**Finding the pressure that gives SnPbTeS (P4/mmm) a chosen density**

At what pressure is the density of SnPbTeS (P4/mmm) equal to 6.98 g/cm³, within 0.02 g/cm³? PBE calculations in VASP 6.6.1 give the answer. The available settings are 0, 1, 2 and 3 GPa, and no others can be run.

A run at 0 GPa yields 6.57 g/cm³.

The value so far is too low. Since pressure raises the density, the next setting is 1 GPa. It gives 6.72 g/cm³.

By a straight line through the last two points, the target lies at about 2.7 GPa. 3 GPa is the nearest setting and gives 6.98 g/cm³.

This is within the tolerance of the target, so the search ends.